**Picking a crystal with a given elastic constant C44 from crystals of space group Pm-3m**

Which of these 13 crystals of space group Pm-3m reaches an elastic constant C44 of 124.14 GPa (within 4.00 GPa)? We check one candidate after another with PET-OMAD-S calculations in UPET.

From previous calculations, we already know the volume per atom of every candidate. They are listed below.

| candidate | volume per atom (Å³) |
|---|---|
| Ta4C3N | 10.82 |
| Sc3SnB | 19.49 |
| As | 19.55 |
| Ca3GeN | 21.47 |
| NbV3C4 | 9.40 |
| Y3SnC | 22.56 |
| YRh3B | 14.25 |
| LaRh3B | 15.22 |
| Sc3GaN4 | 10.80 |
| ScRh3B | 13.46 |
| Lu3InN | 19.90 |
| ScIn3N4 | 12.27 |
| Te5Se3 | 27.40 |

To choose among the candidates, we lean on earlier results for crystals of space group Pm-3m. In those, a larger volume per atom mostly came with a lower elastic constant C44.

We start with Sc3GaN4, which gives 159.80 GPa. The result is above the target, so we move to a larger volume per atom and try LaRh3B, at 15.22 Å³. It gives 46.78 GPa. A linear estimate based on the last two results lands at a volume per atom of about 12.19 Å³. The nearest remaining candidate, ScIn3N4 (12.27 Å³), gives 124.51 GPa. This crystal meets the target of 124.14 GPa within the tolerance, and the search ends.